The question is at what share of S replaced by Se the density of states near the Fermi level of Hf3P2S3 (P-62m) equals 0.242 states/eV per atom, give or take 0.006 states/eV per atom. Each run is a PBE calculation in GPAW. Calculations can be done at 0, 33.3, 66.7 and 100 % and at no other setting.

At 100 %, the result is 0.253 states/eV per atom. Too high on the first run, at the edge of the range. Only one direction is left to search. With 66.7 %, the result is 0.225 states/eV per atom. This search comes up empty. The results for 66.7 % and 100 %, which are next to each other, bracket 0.242 states/eV per atom, but neither is within the tolerance. 100 % gets closest, at 0.253 states/eV per atom. A straight line between them crosses the target at roughly 87 %.